**Strain normal to the plane of Ni6Ir2Si7Ge (Pm) as a function of biaxial strain in the (001) plane**

The biaxial strain in the (001) plane at which Ni6Ir2Si7Ge (Pm) attains a strain normal to the plane of 1.505 %, within 0.100 %, is sought through calculations with SevenNet-l3i5 in SevenNet 0.13.0. Results are available solely for -1, -0.5, +0.5 and +1 %.

At −0.5 % the result is 0.756 %.
It is known that a crystal that is stretched in a plane usually gets thinner across it. As the value obtained so far is too low, −1 % is chosen next and yields 1.511 %.
With 1.511 % at −1 %, the target of 1.505 % is met in two runs.
Interpolation between the runs places the exact value of 1.505 % at about −0.996 %.